**Target ionisation energy within films that contain oxygen**

Using revTPSS in VASP 6.6.1, candidates from 15 films that contain oxygen are calculated one after another until one has an ionisation energy of 8.48 eV, within 0.20 eV. The structures used here were relaxed with PBEsol in advance. Candidates and their band gap, known from earlier calculations:

\begin{tabular}{lrrr}
\hline
candidate & crystal structure & film & band gap (eV) \\
\hline
SiGeO4(110) & C222\_1 & 5.0 Å & 4.6 \\
SiO2(100) & P4\_12\_12 & 5.0 Å & 6.0 \\
ZnSn2O5(001) & Cmcm & 5.1 Å & 0.3 \\
ZrHfSe2O2(010) & – & 7 Å, Se at the surface & 0.2 \\
MgSnO3(0001) & R-3 & 18.8 Å & 3.0 \\
GeO2(001) & rutile & 7.2 Å & 0.8 \\
MgO(001) & – & 8 Å, Mg at the surface & 3.8 \\
TaInO4(001) & – & 8 Å, O at the surface & 2.8 \\
BaZnSO(100) & Cmcm & 5.9 Å & 2.3 \\
TaNbO5(100) & Pmn2\_1 & 3.8 Å & 2.9 \\
GaHO2(010) & Pnma & 7.4 Å & 2.8 \\
Mg2SiSnO6(100) & – & 10 Å, Sn at the surface & 2.5 \\
HfSiO4(010) & Cmmm & 13.0 Å & 1.6 \\
Zn5Se3O2(110) & – & 10 Å, O at the surface & 0.6 \\
BeO(10-10) & wurtzite & 9.3 Å & 5.9 \\
\hline
\end{tabular}

Earlier results for films that contain oxygen show that those with a larger band gap mostly have a higher ionisation energy. This guides the choice here.

1. The search starts with GeO2(001), which gives 7.05 eV.
2. Too low. Next comes MgSnO3(0001), with a larger band gap of 3.0 eV, giving 6.14 eV.
3. This runs against the rule of thumb: MgSnO3(0001) lands further from the target. Band gap is not the only factor. To bring the value up, SiO2(100) follows, whose band gap of 6.0 eV is larger. Result: 8.59 eV.

With this result the search is complete: this crystal meets 8.48 eV.